Which thickness of a film with (110) faces gives MgO (rock salt) the electron affinity we want?

At which thickness of a film with (110) faces does the electron affinity of MgO (rock salt) reach 2.62 eV, within 0.03 eV? I answer this with PBEsol calculations in VASP. Runs are available at 4.5, 6, 7.4 and 8.9 Å and at no other setting.

I start at 4.5 Å and get 3.17 eV.

Too high on the first run, at a setting that cannot be pushed further: so the remaining candidates all lie on one side. The next run uses 6 Å and gives 2.76 eV.

I keep going the same way, to 7.4 Å, since the last step was right but too short. It yields 2.72 eV.

That step was in the right direction, though too small. At 8.9 Å, further along, I get 2.62 eV.

This is within the tolerance of the target, so I stop here after four runs.